The task is to find the biaxial strain in the (001) plane at which Fe5Co3NiPt (Amm2) has a mean nearest-neighbour distance of 2.4892 Å, to within 0.0010 Å. Calculations with PET-OMat-S, run in UPET, are used for this. The admissible settings are -2, -1, 0, +1 and +2 %, and no values between them are computed.

The search starts at +2 %. The result there is 2.4802 Å. An extreme setting was used first, and the value it produced is below the target. Because no setting lies further out, the search proceeds inward to 0 %, which gives 2.5003 Å. A linear estimate gives about +1.1 %. The next run uses the nearest available setting, +1 %, and yields 2.4891 Å. Since this value is within the tolerance, no further run is needed. In total, the search took three runs.

In order of execution, the runs described above are as follows.

\begin{tabular}{lr}
\hline
strain (\%) & mean nearest-neighbour distance (Å) \\
\hline
2 & 2.4802 \\
0 & 2.5003 \\
1 & 2.4891 \\
\hline
\end{tabular}